### Finding a crystal with a given transverse speed of sound among crystals of space group Cm

This search looks through 13 crystals of space group Cm for a transverse speed of sound of 2.915 km/s, within 0.100 km/s. I ran GFN1-xTB calculations in tblite 0.8.0 for one candidate after another.

The candidates and their known mean atomic mass are as follows.

| candidate | mean atomic mass (u) |
|---|---|
| Si4GeC5 | 24.50 |
| SiGe4Sn5 | 91.22 |
| Si5Ge3Sn2 | 59.57 |
| Si4PbC5 | 37.96 |
| Ga5InP6 | 54.11 |
| Si4SnC5 | 29.11 |
| Si3Ge2Sn | 58.04 |
| Al5Ga3As4P4 | 47.98 |
| B4SbAsP2 | 37.73 |
| Al5InP6 | 36.30 |
| SiGe9Sn2 | 76.60 |
| Si2GeSn5 | 90.29 |
| Al6SbAs4P | 51.19 |

I guide the choice by a trend seen in earlier results for crystals of space group Cm: those with a higher mean atomic mass mostly have a lower transverse speed of sound.

I began with Si4SnC5, whose transverse speed of sound I calculated as 5.405 km/s.

To bring the value down, I picked SiGe9Sn2, with a higher mean atomic mass (76.60 u), and got 2.458 km/s.

To bring the value up, I picked Si3Ge2Sn, with a lower mean atomic mass (58.04 u), and got 2.974 km/s.

This crystal is the one I was looking for.